Among 9 sheets that contain hafnium, a crystal is sought whose ionisation energy equals 6.327 eV to within 0.030 eV. Candidates are calculated one after the other with PBE+D3(BJ) in the unnamed plane-wave code.

Earlier calculations provide the band gap for each candidate, as given in the following table.

```
candidate	form	band gap (eV)
Zr3HfS8	2 layers	1.01
ZrHfS4	3 layers	1.00
ZrHf2S6	2 layers	1.06
Hf4Se3S5	3 layers	0.71
HfPt2S6	2 layers	0.98
Hf2Se3S	2 layers	0.49
Hf3Se2S4	2 layers	0.68
Hf3SeS5	single layer	0.96
ZrHf2Te2S4	2 layers	0.28
```

In earlier results for sheets that contain hafnium, the band gap and the ionisation energy mostly rise together: a larger band gap goes with a higher ionisation energy. This is used to select candidates.

The search begins with Hf3SeS5, which gives 6.043 eV. This is too low, so a crystal with a larger band gap is taken next: ZrHf2S6, whose band gap is 1.06 eV. It gives 6.335 eV. This crystal is the one looked for, and no further candidates need to be examined.